The target is a minimum direct gap of 2.02 eV for Li3PSe2S2 (Fmm2), within 0.01 eV, and the setting to find is the strain along [001] under uniaxial stress. The runs used rSCAN in GPAW. The crystal structures had been relaxed with PBE before these calculations. The available settings for runs are -4.5, -3, -1.5 and 0 %, and no others.

I started at 0 %, which gives 2.10 eV. With the first run at the limit of the range giving a value that was too high, every remaining setting lies on one side of it. Next in line was -3 %, which gave 1.99 eV. A linear estimate through the last two runs gives about -2.2 %. -1.5 % is the nearest setting there, with 2.04 eV. There is no setting that meets 2.02 eV within the tolerance. The results for the neighbouring settings -3 % and -1.5 % lie on either side of it, and neither is close enough. -1.5 % is the closer one, at 2.04 eV. Joining the two results with a straight line gives about -2.1 % for the target.

The table lists every run from the steps above, in order.

\begin{tabular}{lr}
\hline
strain (\%) & minimum direct gap (eV) \\
\hline
0 & 2.10 \\
-3 & 1.99 \\
-1.5 & 2.04 \\
\hline
\end{tabular}